For GeSn2C (R3m), a volume per atom of 21.772 Å³ is targeted, with a tolerance of 0.010 Å³. The strain along [1-100] under uniaxial stress is varied, and each setting is calculated with PBEsol in GPAW 26.7.0. The search is restricted to -1, 0, +1 and +2 %, since runs are possible at these settings alone.

At +1 %, the result is 21.867 Å³. It is known that stretching a crystal usually gives it more volume. With the current value too high, this fixes the side on which the next setting lies. The run at 0 % gave 21.771 Å³. The result meets the target of 21.772 Å³ within the tolerance. No further run is needed, and the search ends after two runs. An interpolation between the runs places the exact value of 21.772 Å³ at about +0.01 %.